The target is a maximum atomic spin moment of 2.545 μB, with a tolerance of 0.100 μB. There are 8 crystals of three elements to choose from. Each maximum atomic spin moment comes from an rSCAN calculation in GPAW 26.7.0.

Each candidate has a known density of states near the Fermi level from previous calculations. The table shows these values.

\begin{tabular}{lr}
\hline
candidate & DOS within 0.2 eV of the Fermi level (states/eV per atom) \\
\hline
VNiSi (half-Heusler) & 1.161 \\
NiReGe (half-Heusler) & 0.545 \\
NiRh2Sn (Heusler) & 1.173 \\
NbMnRu2 (Heusler) & 0.674 \\
NiReBi (half-Heusler) & 0.497 \\
NiMoSi (half-Heusler) & 0.439 \\
TiSnH6 (Fm-3m) & 0.784 \\
MnRh2Sn (Heusler) & 0.317 \\
\hline
\end{tabular}

Among crystals of three elements, a higher density of states near the Fermi level usually goes with a smaller maximum atomic spin moment. The search uses this to pick the next candidate.

The search starts with NiReGe. The result is 1.906 μB. The value falls short of the target. The search moves to a lower density of states near the Fermi level. MnRh2Sn has 0.317 states/eV per atom and gives 3.910 μB. A straight line through the last two results puts the target at a density of states near the Fermi level of about 0.472 states/eV per atom. Of the crystals left, NiReBi comes nearest, with 0.497 states/eV per atom. It gives 2.502 μB. The result is within the tolerance of the target. This crystal is the answer, found after three runs.